### Locating a chosen density within crystals of space group Cm that contain sulfur

This section describes how I searched 11 crystals of space group Cm that contain sulfur for a density of 5.26 g/cm³ (within 0.20 g/cm³), computing the density for each candidate in turn with PBEsol in Quantum ESPRESSO 7.5. For all candidates, the mean atomic mass is known beforehand. The values are listed below.

| candidate | mean atomic mass (u) |
|---|---|
| Cu6SeS5 | 52 |
| Ga2Se2S | 66 |
| Zn4Hg4Se3S5 | 91 |
| Cd4TeSeS2 | 90 |
| Zn4TeSeS2 | 67 |
| Mg6TeSe2S3 | 44 |
| Mg5PbSe3S3 | 55 |
| Hg4TeSeS2 | 134 |
| ZnHg3Se2S2 | 111 |
| ScAl2InS6 | 41 |
| Hg6TeSe2S3 | 132 |

Earlier results for crystals of space group Cm that contain sulfur show that those with a higher mean atomic mass mostly have a higher density. I used this to guide the choice of the next candidate. Starting with Hg4TeSeS2, I obtain 7.82 g/cm³. Because this is too high, I picked Cd4TeSeS2 next, with a lower mean atomic mass (90 u). The calculation yields 5.37 g/cm³. The search therefore ends here, with this crystal as the one sought.